**Choice of biaxial strain in the (0001) plane for a target mean nearest-neighbour distance of Si3Ge3N8 (R3)**

Runs with PET-OMAD-S in UPET 0.3.1 determine at which biaxial strain in the (0001) plane the mean nearest-neighbour distance of Si3Ge3N8 (R3) comes to 1.757 Å, within 0.001 Å. Only the settings -3.6, -2.4, -1.2 and 0 % are accessible to the calculations.

At 0 %, the first run yields 1.766 Å. The value so far is too high. Since stretching a crystal usually moves its atoms apart, the next setting is -1.2 %, which gives 1.756 Å. The result is within tolerance, which ends the search after two runs. Interpolation between the runs places exactly 1.757 Å at about -1.08 %.